# TiCu (P4/nmm): biaxial strain in the (100) plane needed for a chosen in-plane stress

Target: an in-plane stress of -3.98 GPa for TiCu (P4/nmm), within 0.40 GPa, to be reached by adjusting the biaxial strain in the (100) plane. Runs use optB88-vdW in VASP 6.6.1. Calculations are available at -2.4, -1.2, +1.2 and +2.4 % and at no other settings.

A first calculation at +1.2 % yields 1.92 GPa.
Next run: -2.4 %, chosen because the value is too high and more stretching needs more tensile stress. It gives -4.25 GPa.
Target reached within the tolerance after two runs, so no further runs are needed.